**Identifying one of the crystals of space group Pm with a specified effective electron mass**

The task is to find which of 11 crystals of space group Pm has an effective electron mass of 0.44 mₑ, within 0.03 mₑ. The effective electron mass is calculated for one candidate at a time with LDA in Quantum ESPRESSO 7.5. For each candidate, the band gap is available from earlier work and is summarised here.

```
candidate,band gap (eV)
SiGePb2O8,0.345
GaIn5P6,0.569
GaIn7As2P6,0.328
Si2Ge3SnN8,2.432
ZrHf3Pb4S12,0.958
Na2H2SeO,2.129
AlIn7As2P6,0.528
Zr3HfPb4S12,0.931
Si5GeN8,4.065
HfGe3Sn4N8,0.922
Ge2SiN4,3.150
```

Previous results for crystals of space group Pm point to a common tendency, namely that a larger band gap mostly accompanies a larger effective electron mass. This informs the choice.

The search began with SiGePb2O8. Its effective electron mass came out as 0.31 mₑ.

As the value is too low, the search moved to a larger band gap, choosing ZrHf3Pb4S12 (0.958 eV). The calculation gave 0.68 mₑ.

The straight line through the two latest results met the target at a band gap of about 0.560 eV, and GaIn5P6, at 0.569 eV, was the nearest candidate left. It gave 0.05 mₑ.

Drawing a straight line through the previous two results pointed to a band gap of about 0.810 eV. Among those left, HfGe3Sn4N8 (0.922 eV) was closest. Its result was 0.45 mₑ.

This identifies the crystal in question, and no further candidates were examined.